For InP (zinc blende), the aim is to find the biaxial strain in the (111) plane at which the mean nearest-neighbour distance comes to 2.5252 Å, within 0.0010 Å, using PBEsol calculations in VASP 6.6.1. Within this work, runs are possible at -1.5, -0.75, 0, +0.75 and +1.5 % and at no other settings.

The first run, at -0.75 %, gives 2.5349 Å.

It is known that stretching a crystal usually moves its atoms apart. With the present value too high, the next run therefore uses -1.5 %, which yields 2.5246 Å.

Here the tolerance is met, and the search stops after two runs in total.

Between the runs, interpolation places exactly 2.5252 Å at about -1.456 %.